### Crystals that contain niobium: identification of a crystal with a target density of states near the Fermi level

Among 12 crystals that contain niobium, one with a density of states near the Fermi level of 1.455 states/eV per atom (tolerance 0.040 states/eV per atom) is sought. Each candidate is calculated in turn at the PBEsol level in VASP. Values of mean nearest-neighbour distance for each candidate, from earlier calculations, are listed below.

| candidate | structure | mean nearest-neighbour distance (Å) |
|---|---|---|
| Nb6AlSb | Pm-3 | 2.6328 |
| ZrTi2NbSi4 | Pmmm | 2.6142 |
| NbSi2C3 | P3m1 | 1.9291 |
| ZrNb2C3 | P-3m1 | 2.2472 |
| NbN | wurtzite | 1.9695 |
| BaZrNbPbO6 | Pmmm | 2.2007 |
| NbAlCuPt | F-43m | 2.6793 |
| KScNb2O6 | P4/mmm | 2.1433 |
| NbAl2 | P6_222 | 2.7142 |
| NbSi | Cmmm | 2.5818 |
| HfNb2Si3 | Cmmm | 2.6096 |
| Nb3Tl | Pm-3n | 2.7161 |

Earlier results for crystals that contain niobium show that those with a larger mean nearest-neighbour distance mostly have a higher density of states near the Fermi level. This guides the choice of candidates.

First run: NbSi, with a density of states near the Fermi level of 0.517 states/eV per atom.

Since the value is below the target, NbAl2 is chosen next for its larger mean nearest-neighbour distance of 2.7142 Å. It yields 0.800 states/eV per atom.

Below target. Next is Nb3Tl, with a larger mean nearest-neighbour distance (2.7161 Å). Result: 1.452 states/eV per atom.

This crystal is the one sought, and the search ends.